To answer at which biaxial strain in the (001) plane the density of NaCl (rock salt) reaches 2.286 g/cm³ within 0.005 g/cm³, runs with SevenNet-0+D3(BJ) in SevenNet are carried out. Within this work, runs are possible at -1.5, -0.75, 0, +0.75 and +1.5 % and at no other settings.

The first run, at -0.75 %, gives 2.260 g/cm³.

It is known that stretching a crystal usually lowers its density. With the present value too low, the next run therefore uses -1.5 %, which yields 2.287 g/cm³.

The tolerance is satisfied at this point, which concludes the search.